Goal: the biaxial strain in the (001) plane where Y2Ru2O7 (Fd-3m)'s mean nearest-neighbour distance comes to 2.0352 Å, within 0.0010 Å. Calculations are done with r2SCAN in VASP. The available settings are -3, -2, -1 and 0 %, and no others.

The calculation at 0 % comes first. It gives 2.0565 Å.

The result is too high. Recall that stretching a crystal usually moves its atoms apart. We therefore try -1 % and get 2.0494 Å.

From the last two runs, a straight line puts the target at about -3.0 %. The nearest setting is -3 %. There we get 2.0356 Å.

This is within the tolerance of the target value. We stop here after three runs.